Which of these 9 crystals that contain hafnium has an effective electron mass of 0.78 mₑ, to within 0.02 mₑ? We find out by calculating candidates one after another with PBE in SIESTA. Earlier calculations give the following band gap for each candidate.

| candidate | band gap (eV) |
|---|---|
| HfSnPb2O6 (I4/m) | 2.4 |
| Ca2Hf3PbO9 (P4/mmm) | 2.8 |
| HfGe5N8 (Pm) | 1.3 |
| Zr3HfO8 (C2/c) | 4.0 |
| Hf3TiO8 (P-4m2) | 2.3 |
| ZrHf2SiO8 (P-4m2) | 1.7 |
| HfO2 (P4_2/nmc) | 4.6 |
| HfGe2N4 (Pm) | 1.3 |
| HfTa2PbSe8 (Cm) | 0.3 |

Earlier work on crystals that contain hafnium gives a useful rule of thumb: larger band gap, mostly larger effective electron mass. That is what steers the next pick. We start with Zr3HfO8. Its effective electron mass is 0.84 mₑ. That is too high, so we move to a crystal with a smaller band gap: HfSnPb2O6, at 2.4 eV. It gives 0.31 mₑ. The result is below target, so a larger band gap is called for. Ca2Hf3PbO9 has 2.8 eV and comes out at 0.76 mₑ. That matches the target of 0.78 mₑ, and the search ends with this crystal.